Determination of the isotropic strain required for a given pressure of BeTe (rock salt)

The question is at which isotropic strain the pressure of BeTe (rock salt) reaches -6.0 GPa, within 0.6 GPa. It is answered by calculations with PBEsol in the unnamed plane-wave code. At settings other than -2.43, -2.38, +2.49 and +4.72 %, no runs could be done.

A first run is made at -2.43 %. It gives 6.2 GPa. It is known that compressing the lattice raises the pressure. With the current value too high, the search therefore moves to +2.49 %, where the result is -4.6 GPa. The direction was correct, the step too small. Continuing to +4.72 % gives -7.6 GPa. Of the two neighbouring settings +2.49 % and +4.72 %, whose results bracket the target of -6.0 GPa, neither lies within the tolerance. The best available value is -4.6 GPa, obtained at +2.49 %. A linear interpolation places the target at about +3.531 %.